At which biaxial strain in the (001) plane does the birefringence of Rb2BrCl (P4/mmm) come to 0.0004, within 0.0006? This is answered with calculations using PBE in VASP 6.6.1. The choice is limited to -1.5, 0, +1.5 and +3 %, because runs were possible only at these settings.

Starting at 0 % gives a value of -0.0030. Because the value is too low and one run gives no direction, a second calculation is done at +3 %. The result is -0.0123. From a straight line through the last two runs, the target should be reached near -1.1 %. The run at -1.5 %, the nearest available setting, gives 0.0000. This is within the tolerance, so the search ended after three runs.